**A crystal with the wanted effective electron mass among crystals of three elements**

The aim is to find, among 14 crystals of three elements, one with an effective electron mass of 0.22 mₑ, within 0.02 mₑ. We calculate the effective electron mass for one candidate at a time with AM05 in Quantum ESPRESSO. These calculations start from structures that were relaxed with PBE beforehand.

The table below lists the band gap of each candidate, as found in earlier calculations.

| candidate | band gap (eV) |
|---|---|
| Al3Ga2As5 (I-4m2) | 0.93 |
| ScIn3O6 (P-3m1) | 1.08 |
| Al4Sb3As (P-43m) | 0.72 |
| HgSO4 (F-43m) | 1.37 |
| HfGeO4 (P-4m2) | 0.93 |
| SiGeO4 (P6_3) | 4.01 |
| In2Si2O7 (C2/m) | 2.64 |
| MgZnF4 (Cmmm) | 4.75 |
| ScBi3O6 (P-3m1) | 1.01 |
| SiGe3O8 (P3) | 3.26 |
| MgSiN2 (R3m) | 1.47 |
| LuYO3 (P3m1) | 4.21 |
| CdSO4 (Pmn2_1) | 2.96 |
| Ga4As3P (Cm) | 0.40 |

In earlier results for crystals of three elements, the ones with a larger band gap have mostly had a larger effective electron mass too. We use this to pick the next candidate.

1. First up is In2Si2O7. Its effective electron mass comes out at 0.35 mₑ.
2. Too high. We move to a smaller band gap and try MgSiN2 (1.47 eV), which gives 0.26 mₑ.
3. That is too high, so next comes a crystal with a smaller band gap: ScIn3O6, at 1.08 eV. It gives 0.23 mₑ.

This crystal is the one we were after, and the search ends.